## Which strain along [110] under uniaxial stress brings the uniaxial stress of Zr3GeO8 (I-42m) to a set value

Using PET-MAD-S 1.6 in UPET, we calculate the uniaxial stress of Zr3GeO8 (I-42m) at several values of the strain along [110] under uniaxial stress until it reaches -6.06 GPa, within 0.60 GPa. Calculations are available only at -2, -1, +1 and +2 %, so the answer has to be chosen from among these settings.

Starting at -1 %, the result is -2.96 GPa. As the value we have is too high, we use the fact that more stretching needs more tensile stress to decide where to go next. This points to -2 %, for which the calculation gives -6.09 GPa.

Since this lies within the tolerance of the target value, we stop here, having made two runs in total. Interpolating between the runs, we estimate that a value of exactly -6.06 GPa would lie at about -1.99 %.